For Ta3VO10 (Amm2), the task is to tune the biaxial strain in the (100) plane until the density is 5.42 g/cm³ to within 0.01 g/cm³. The calculations were done with PET-MAD-S 1.6 in UPET 0.3.1. Only 0, +0.75, +1.5 and +2.25 % are available as settings for the runs, so intermediate values can't be checked directly.

At 0 %, the first calculation comes out at 5.50 g/cm³.

As the value is too high and stretching a crystal usually lowers its density, the search shifts to +1.5 %. That run gave 5.34 g/cm³.

A straight-line fit to the last two runs points to about +0.75 %. The nearest setting is +0.75 %, with a result of 5.42 g/cm³.

That's within the tolerance, so the search is done.